To establish the pressure at which the mean nearest-neighbour distance of ZnPbTeS (P4/mmm) equaled 2.8630 Å to within 0.0009 Å, a series of r2SCAN calculations was run in VASP. Only the settings 0, 0.5, 1 and 1.5 GPa were available for the calculations.

The starting point was 0 GPa, with a result of 2.8688 Å. The next step followed from the fact that pressure usually brings the atoms closer together. Given that the value so far was too high, 1 GPa was evaluated and produced 2.8565 Å. A linear estimate based on the last two runs gave about 0.47 GPa, and the next calculation was made at the nearest setting, 0.5 GPa. It gave 2.8626 Å. This value fell within the tolerance, so the search was concluded after three runs.